Out of 9 carbon-doped crystals that contain boron, which one has a substitution energy of 0.5 eV within 0.1 eV? Candidates are calculated one at a time with r2SCAN in VASP 6.6.1 to answer this. The candidates and their changes in volume per atom, as obtained in earlier calculations, are as follows:

```
candidate  crystal structure                     defect  change in volume (%)
ReB2                P6_3/mmc  C-doped, cell of 24 atoms                  -0.6
GaB2As3                 P3m1  C-doped, cell of 24 atoms                  -0.2
Ga5BP6                  P3m1  C-doped, cell of 36 atoms                  -3.0
YSc3B8                P6/mmm  C-doped, cell of 24 atoms                  -1.5
HfB2                  P6/mmm  C-doped, cell of 24 atoms                  -0.9
ScB2                  P6/mmm  C-doped, cell of 24 atoms                  -1.5
GaB2N3                  Imm2  C-doped, cell of 30 atoms                   0.8
BaIr2B2               I4/mmm  C-doped, cell of 25 atoms                  -0.9
InB2As2P                P3m1  C-doped, cell of 24 atoms                  -0.1
```

Earlier results for carbon-doped crystals that contain boron show that those with a larger change in volume per atom mostly have a higher substitution energy, which helps guide the choice of the next candidate.

1. First up is C-doped BaIr2B2, with a result of 1.8 eV.
2. That is too high, so the next candidate should have a change in volume per atom that is smaller: C-doped YSc3B8, with -1.5 %. It gives 0.5 eV.

That matches the target of 0.5 eV, and the search ends after two runs.